This search looks for a density of 8.7 g/cm³, within 0.2 g/cm³, among 14 crystals of space group Pmm2. Each candidate is calculated in turn, using PET-OMat-S in UPET.

Candidates and their known mean atomic mass:

```
candidate     mean atomic mass (u)
Fe3NiPdPt                    87.95
GaIn3As3P                    83.74
In2Ni3Pd3Sb2                 96.85
NbNi6Mo                      67.63
CoPtSiGe                     88.68
AlIn3As4                     83.89
TaNbO5                       50.55
AlGa3P4                      45.01
ZrNbGe2O6                    42.54
ZrTiNb2O8                    37.74
In2Ni3Cu2Ag                  80.09
Fe3Ni5                       57.62
HfAg5Sn2                    119.41
Hf2NbGeO8                    54.21
```

Among crystals of space group Pmm2, a higher mean atomic mass mostly goes with a higher density. Earlier results show this, and the search uses it.

1. First we calculate NbNi6Mo. The density is 9.3 g/cm³.
2. The result is above the target. Next is Fe3Ni5, whose mean atomic mass is lower, at 57.62 u. It gives 8.6 g/cm³.

This is the one that was looked for. The search stops after two runs.